## Screening crystals of space group Cm by band gap

Which of 8 crystals of space group Cm has a band gap of 2.964 eV, within 0.100 eV? The band gap is calculated with HSE06 in VASP for one candidate at a time.

The table below lists the mean nearest-neighbour distance of each candidate, taken from calculations made earlier.

```
candidate       mean nearest-neighbour distance (Å)
Cu2HgSnSeS3                                  2.3878
Al3Ga3Sb2As3P                                2.4545
AlGa2Cd3As3Se3                               2.5003
LaY2Sc3O9                                    2.1336
Ge3PbTe4                                     2.8527
Al3GaTe2S4                                   2.3374
Sc3Al4GaN8                                   1.9298
Ga4Te2SeS3                                   2.3693
```

Among crystals of space group Cm, a larger mean nearest-neighbour distance has mostly gone together with a smaller band gap in earlier results, and the choice of candidates follows this trend.

First, Al3Ga3Sb2As3P is calculated. Its band gap comes out as 1.543 eV. This is too low, so a crystal with a smaller mean nearest-neighbour distance comes next: LaY2Sc3O9, with a mean nearest-neighbour distance of 2.1336 Å. It gives 4.907 eV. A linear estimate from the last two results places the target near a mean nearest-neighbour distance of 2.3189 Å. The closest remaining candidate is Al3GaTe2S4, at 2.3374 Å, which yields 2.909 eV. It is thus the crystal that was looked for.